### Which of the crystals that contain cadmium meets a target volume per atom?

Which of 14 crystals that contain cadmium has a volume per atom of 32.6 Å³, within 0.4 Å³? To answer this, the volume per atom is calculated candidate by candidate at the Stillinger-Weber level using LAMMPS 22 Jul 2025. The candidates and their known values of the mean atomic mass are given in the following table.

| candidate | mean atomic mass (u) |
|---|---|
| Cd5Se4S (Imm2) | 91.0 |
| Cd5Te4Se (I-4m2) | 115.1 |
| Zn3Cd2Se2S3 (R3m) | 67.5 |
| Cd5HgTe6 (P31m) | 127.4 |
| Cd2HgSeS2 (P3m1) | 94.8 |
| Zn3CdS4 (Pm) | 54.6 |
| Zn3CdTe4 (P6_3mc) | 102.4 |
| Cd10Se9S (Cm) | 93.3 |
| ZnCd3Se2S2 (P3m1) | 78.1 |
| Cd3Hg3Te2SeS3 (P31m) | 114.1 |
| Cd2Hg2Te3Se (Pm) | 136.0 |
| ZnCdHgSe3 (C222) | 102.5 |
| Zn2Cd3Te4Se (I-4m2) | 105.7 |
| Zn7CdTeSe3S4 (Pm) | 66.4 |

In the case of crystals that contain cadmium, earlier work shows that a higher mean atomic mass is largely associated with a larger volume per atom, and the search is steered accordingly.

We begin with ZnCd3Se2S2, for which the volume per atom is 25.0 Å³. The result is below the target, so Cd5HgTe6, with a higher mean atomic mass of 127.4 u, is calculated next and gives 33.9 Å³. A linear estimate from the last two results suggests that the target corresponds to a mean atomic mass near 120.2 u. The nearest remaining candidate is Cd5Te4Se, with 115.1 u, which yields 32.7 Å³. The result agrees with 32.6 Å³ within the tolerance, so this crystal is the one sought.